The aim is to find a crystal among 16 crystals of four elements whose density of states near the Fermi level is 0.412 states/eV per atom, accurate to 0.010 states/eV per atom. Candidates are run one at a time with rSCAN in Quantum ESPRESSO. For the structures, we used geometries relaxed with PBE. We already have the mean atomic mass for all the candidates. It is given in the table below.

```
candidate    structure  mean atomic mass (u)
Ta2NbVSi4         Pmmm                 77.26
Zr2NbVSi4         Pmmm                 54.83
Ni2Pt2RuSi4       P3m1                 80.11
YVCoAu            Amm2                 98.94
Hf2CoNi3Si4       C222                 70.43
BaCaNb2O6       P4/mmm                 45.92
Ni2Pt2MoSi4       P3m1                 79.54
Ni2Pt2IrSi4       P3m1                 90.23
TaNb4CN4          P3m1                 62.06
CoNi2RuB4           Pm                 40.08
FeNiPdPt          Pmmm                104.01
CoNi2Pt2Si4       P3m1                 75.42
Ti2NbVSi4         Pmmm                 43.99
TaCr4CN4          P3m1                 45.70
FeCoNi2B4           Pm                 34.43
AgAuB4C4          P2/m                 39.61
```

The choice is guided by earlier results for crystals of four elements, in which candidates with a higher mean atomic mass mostly have a higher density of states near the Fermi level.

We start with CoNi2Pt2Si4, which gives 0.457 states/eV per atom. The result is too high. Choosing a lower mean atomic mass, we take TaNb4CN4, whose mean atomic mass is 62.06 u, and get 0.289 states/eV per atom. From a straight line through the last two results, the mean atomic mass we want is about 71.84 u. The nearest remaining candidate is Hf2CoNi3Si4 (70.43 u), giving 0.411 states/eV per atom. This is the crystal in question, found after three runs.